### Finding the pressure that sets the density of Ti2Sn (P6_3/mmc)

Question: at which pressure does the density of Ti2Sn (P6_3/mmc) reach 6.86 g/cm³, within 0.02 g/cm³? We answer this with PBEsol calculations in GPAW. Runs can be done at 0, 2.5, 5, 7.5 and 10 GPa and nowhere else. Any answer has to come from one of these settings.

Run 1 is at 0 GPa and gives 6.73 g/cm³. So far the result is too low. From physics, pressure raises the density. The next setting is chosen on the side this points to. 5 GPa gives 6.97 g/cm³.

A straight line through the last two runs reaches the target at about 2.7 GPa. The nearest available setting is 2.5 GPa, which gives 6.85 g/cm³. This value is close enough to the target of 6.86 g/cm³. The search took three runs.